For HfZn3Ga3 (R-3m), the biaxial strain in the (0001) plane is varied until the mean nearest-neighbour distance is 2.7215 Å within 0.0030 Å. Each run is a PBEsol calculation in the unnamed code. The settings open to us are limited to -1.5, -1, -0.5 and 0 %.

The first run, at -1.5 %, gives 2.6994 Å. Stretching a crystal usually moves its atoms apart. With the current value too low, that points to -0.5 %, which gives 2.7268 Å. The target lies between the results at -1.5 % and -0.5 %, so the next run is at -1 %, between them. It gives 2.7131 Å. The target of 2.7215 Å is bracketed by -1 % and -0.5 %, adjacent settings whose results both fall outside the tolerance. The nearer one is -0.5 % (2.7268 Å). By straight-line interpolation the target would be reached at about -0.69 %.

Table of these runs, chronological:

| strain (%) | mean nearest-neighbour distance (Å) |
|---|---|
| -1.5 | 2.6994 |
| -0.5 | 2.7268 |
| -1 | 2.7131 |